### Searching among crystals of space group P3m1 for a crystal with a chosen elastic constant C12

Which of 8 crystals of space group P3m1 has an elastic constant C12 of 21.80 GPa, to within 0.90 GPa? The elastic constant C12 is calculated for one candidate after another with PBE+D3 in SIESTA. Each candidate's mean nearest-neighbour distance, taken from earlier calculations, appears in the following table.

```json
[
  {"candidate": "AlGaSbAs", "mean nearest-neighbour distance (Å)": 2.545},
  {"candidate": "Cd2HgTe3", "mean nearest-neighbour distance (Å)": 2.846},
  {"candidate": "Zn3CdSe4", "mean nearest-neighbour distance (Å)": 2.493},
  {"candidate": "Zn2TeSe", "mean nearest-neighbour distance (Å)": 2.530},
  {"candidate": "Ca2AsCl", "mean nearest-neighbour distance (Å)": 2.824},
  {"candidate": "AlGaSbP", "mean nearest-neighbour distance (Å)": 2.470},
  {"candidate": "Zn3CdO4", "mean nearest-neighbour distance (Å)": 2.007},
  {"candidate": "ZnCdSeS", "mean nearest-neighbour distance (Å)": 2.445}
]
```

Guiding the choice is a rule from earlier results for crystals of space group P3m1: as mean nearest-neighbour distance rises, elastic constant C12 mostly falls.

1. Starting with Zn2TeSe, the calculation gives 39.03 GPa.
2. Since the result is above the target, Ca2AsCl is chosen next for its larger mean nearest-neighbour distance of 2.824 Å. Its result is 21.37 GPa.

The search is complete after two runs, since this crystal meets the target.